Search over pressure for a target lattice parameter b in CsSrBr3 (P1)

We search for the pressure at which the lattice parameter b of CsSrBr3 (P1) reaches 5.84 Å within 0.02 Å, using PBE calculations in VASP 6.6.1. The available settings are limited to 0, 1, 2 and 4 GPa.

We start at 0 GPa and obtain 6.03 Å.
We know that pressure usually shortens the lattice parameters. As the present value is too high, the search continues with 1 GPa and obtains 5.92 Å.
A straight line through the last two runs reaches the target at about 1.7 GPa. The nearest available setting is 2 GPa, which gives 5.84 Å.
The search therefore ends after three runs, since the result falls within the tolerance.